# Which of the crystals that contain zirconium comes closest to the wanted effective hole mass

Among 13 crystals that contain zirconium, one is sought whose effective hole mass equals 1.9 mₑ to within 0.1 mₑ. Candidates are calculated one by one with r2SCAN+rVV10 in VASP 6.6.1.

Earlier calculations give the minimum direct gap for every candidate. The values are as follows.

```
candidate   structure  minimum direct gap (eV)
ZrTiO4          I-4m2                      2.9
ZrHfSeS3         P3m1                      1.6
Zr2Sn2SeS7       P3m1                      1.4
ZrTiPb2O6      P4/mmm                      2.0
Zr3N4           I-43d                      2.0
ZrHf3O8         Pm-3m                      4.0
ZrO2           Pca2_1                      4.5
Zr3HfS8         P-4m2                      1.2
ZrO2           rutile                      4.1
ZrSeS            P3m1                      1.6
ZrO2         fluorite                      4.3
ZrNCl            R-3m                      2.4
ZrS2           P6_3mc                      1.8
```

Earlier results for crystals that contain zirconium show that those with a larger minimum direct gap mostly have a larger effective hole mass. This guides the choice.

The calculation for ZrNCl, the first candidate, yields 1.0 mₑ. To raise the value, a candidate with a larger minimum direct gap is taken: ZrHf3O8, at 4.0 eV. The result is 0.7 mₑ. ZrHf3O8 does not follow the expected trend, since its result lies further from the target. The minimum direct gap is not the only influence. The search is continued. To raise the value, a candidate with a larger minimum direct gap is taken: ZrO2 (Pca2_1), at 4.5 eV. The result is 1.9 mₑ. The result matches the target of 1.9 mₑ within the tolerance. This crystal is the one looked for.